### Tuning the strain normal to the plane of ZrVSiGe (Pmm2) by biaxial strain in the (001) plane

The aim is the biaxial strain in the (001) plane that brings the strain normal to the plane of ZrVSiGe (Pmm2) to 1.64 % within 0.30 %. The calculations use vdW-DF-cx in SIESTA. Calculations are available only at -2.4, -1.2, +1.2 and +2.4 %.

A first run at -2.4 % returns 3.53 %.

It is known that a crystal that is stretched in a plane usually gets thinner across it. As the result was too high, the search moved to -1.2 % and obtained 1.69 %. This result lies within the tolerance, which ends the search after two runs.